### Reaching a target lattice parameter b in Zr2Hf3N5 (C2/m) by adjusting the share of Hf replaced by Nb

This section asks what share of Hf replaced by Nb brings the lattice parameter b of Zr2Hf3N5 (C2/m) to 3.1745 Å. A tolerance of 0.0070 Å applies, and the calculations use SevenNet-0 in SevenNet. Calculations are available only at 0, 33.3, 66.7 and 100 %.

Starting at 0 %, the calculation returns 3.2215 Å. The first run used an extreme setting, and its value was too high. Only settings on one side therefore remain. The next run uses 66.7 %. It gives 3.1953 Å.

Since the last step fell short, the setting is pushed further to 100 %. The result is 3.1600 Å. The neighbouring settings 66.7 % and 100 % bracket the target of 3.1745 Å. Neither result lies within the tolerance. The closer of the two is 100 %, with 3.1600 Å. A straight line between the two results reaches the target at about 86 %.